The question here is which of 10 crystals of four elements has a density of 7.7 g/cm³, within 0.2 g/cm³. We calculate the density one candidate at a time, with MACE-MPA-0 in MACE. For every candidate the mean atomic mass is known in advance, as shown here.

```
candidate    structure  mean atomic mass (u)
InBiC3N6           R3c                 40.35
LuScGa2O6        P-3m1                 45.54
LiScAs2O7           C2                 28.52
TiFe3NiPt         Amm2                 78.20
Mn2Fe3CoNi4       P4mm                 57.11
Mn4Fe7RhSi4      P-43m                 51.62
Ti2ZnCuO6           R3                 32.07
ScAl2GaP4       P4/mmm                 36.57
YTiFe2Co2         Imm2                 61.05
LaYRu6Sn4       P6/mmm                109.09
```

Among crystals of four elements, a higher mean atomic mass has mostly gone with a higher density in earlier results, and the search uses this to choose candidates.

The first candidate is LaYRu6Sn4, and its density comes out at 9.2 g/cm³. The result is above the target. Next is TiFe3NiPt, whose mean atomic mass is lower at 78.20 u, and it comes out at 10.0 g/cm³. This did not go as the rule of thumb suggested: TiFe3NiPt took us further from the target, so there is more to it than the mean atomic mass. We need to come down, so we try Mn4Fe7RhSi4, whose mean atomic mass of 51.62 u is lower. The calculation gives 7.6 g/cm³. The result lies within the tolerance, which makes this crystal the answer.